### Searching crystals of space group Amm2 for a given Young's modulus

Out of 12 crystals of space group Amm2, which one has a Young's modulus of 46 GPa, to within 8 GPa? I calculated the candidates one by one with PET-OMat-S in UPET. The volume per atom values below come from earlier calculations, one for each candidate.

```
candidate    volume per atom (Å³)
TiAl4Mo                      15.5
HfNb3CN3                     11.4
ZrHf2MoO8                    11.0
Ge3Pb4C                      29.7
Ca2GeSn                      28.1
WGeO5                        13.0
La2Zn6Ge2Sn                  20.6
La2AuPt                      26.8
Ti2Al5Ag                     16.1
Ti3Ga2Cu3B                   13.8
Sr4In2PN                     30.7
Ga4SbAsP2                    23.8
```

In crystals of space group Amm2, the volume per atom and Young's modulus have tended to move in opposite directions in earlier results: a larger volume per atom mostly means a lower Young's modulus. That guides the search. I started with La2Zn6Ge2Sn, whose Young's modulus comes out as 90 GPa. Since the result is too high, I moved to a crystal with a larger volume per atom, namely Ga4SbAsP2 (23.8 Å³), which gives 94 GPa. Ga4SbAsP2 does not follow the rule of thumb: its result is further from the target. So other factors besides the volume per atom play a role. Since the result is too high, I moved to a crystal with a larger volume per atom, namely Ca2GeSn (28.1 Å³), which gives 57 GPa. A straight line through the last two results puts the target at a volume per atom of about 29.4 Å³. Of the remaining candidates, Ge3Pb4C is closest, at 29.7 Å³, and it gives 42 GPa. So this is the one, and the search ends after four runs.